Calculations with MACE-MPA-0 in MACE are run on one candidate at a time to find which of 12 crystals of space group Imm2 has a mean nearest-neighbour distance of 2.30 Å, within 0.03 Å. The table gives the known mean atomic mass for every candidate.

\begin{tabular}{lr}
\hline
candidate & mean atomic mass (u) \\
\hline
Pt7Si4 & 134 \\
TiMo3CN & 60 \\
TaNbC2 & 74 \\
Fe2CoCuB4 & 35 \\
NbSi4C5 & 27 \\
Mg2SiH2O5 & 16 \\
Ge2SeS3 & 53 \\
CoNi2Cu4 & 62 \\
YSc3InN5 & 41 \\
BeCo2O3 & 29 \\
Ni8SiGe3 & 60 \\
VCrP2 & 41 \\
\hline
\end{tabular}

For crystals of space group Imm2, earlier data link a higher mean atomic mass to a larger mean nearest-neighbour distance in most cases, and this steers the selection. The first candidate is NbSi4C5, with a mean nearest-neighbour distance of 1.92 Å. That is too low. The next candidate has a higher mean atomic mass: CoNi2Cu4 (62 u), which gives 2.49 Å. By a linear estimate, the target corresponds to a mean atomic mass of about 50 u. Of the remaining candidates, Ge2SeS3 is closest at 53 u. Its result is 2.45 Å. The last result is too high, so a crystal with a lower mean atomic mass comes next: YSc3InN5, at 41 u. It gives 2.28 Å. Close enough to 2.30 Å, so this crystal is the one looked for.